## Adjusting pressure to reach a set mean nearest-neighbour distance for TiSi (Pnma)

Runs with PBE in VASP 6.6.1 are used to locate the pressure at which the mean nearest-neighbour distance of TiSi (Pnma) equals 2.4720 Å, within 0.0020 Å. The calculations can be done at 0, 2, 4 and 6 GPa and at no other settings.

At 0 GPa the first run gives 2.4869 Å. The value is too high. Pressure usually brings the atoms closer together, so the search moves to 2 GPa, which gives 2.4766 Å. Same direction, further: run at 4 GPa, giving 2.4668 Å. Between 2 GPa and 4 GPa there is no further setting, and the target 2.4720 Å lies between their results without either being within tolerance. Nearest result: 2.4766 Å, from 2 GPa. Estimated crossing by straight line: about 2.9 GPa.